We search 9 films with (110) faces for an ionisation energy of 5.68 eV, within 0.10 eV, calculating one candidate at a time with r2SCAN+rVV10 in VASP. We take the crystal structures as relaxed beforehand with PBEsol, and compute everything here on top of them. Here is the band gap for each candidate, taken from earlier calculations.

| candidate | crystal structure | film | band gap (eV) |
|---|---|---|---|
| InSb(110) | zinc blende | 6.9 Å | 0.3 |
| ZnSnSb2(110) | I-42d | 8.9 Å | 0.2 |
| Sb4Te3Se3(110) | P-1 | 14.0 Å | 0.5 |
| AgCl(110) | rock salt | 15.4 Å | 1.4 |
| GaAs(110) | – | 10 Å, As at the surface | 1.0 |
| ScPO4(110) | I4_1/amd | 9.3 Å | 4.8 |
| PbS(110) | rock salt | 12.5 Å | 1.3 |
| Hg2TeSe(110) | Pmc2_1 | 11.6 Å | 0.6 |
| Cd2As2O7(110) | C2/m | 10.9 Å | 2.5 |

Earlier results for films with (110) faces show that those with a larger band gap mostly have a higher ionisation energy. We use that to pick which candidate to try.

We begin with InSb(110) and get 4.77 eV. Since we're below the target, we try PbS(110), with its larger band gap of 1.3 eV. It gives 4.63 eV. With PbS(110), we move further from the target instead of closer. So band gap doesn't decide everything, and we go on. Since we're below the target, we try AgCl(110), with its larger band gap of 1.4 eV. It gives 5.70 eV. That matches what we want, so this crystal is our answer.